Dependence of the minimum optical phonon frequency of Sc2AlN3 (P-3m1) on biaxial strain in the (10-10) plane

The biaxial strain in the (10-10) plane at which Sc2AlN3 (P-3m1) attains a minimum optical phonon frequency of 176.4 cm⁻¹, within 2.0 cm⁻¹, is sought through calculations with PBEsol in VASP. Results are available solely for 0, +1, +2 and +3 %.

Run one, at 0 %, gives 185.7 cm⁻¹.

The next run uses +1 % and gives 175.6 cm⁻¹. It lies on the only remaining side, because the first run, at an extreme setting, was too high. As this lies within the tolerance, no further runs are needed. The search took two runs.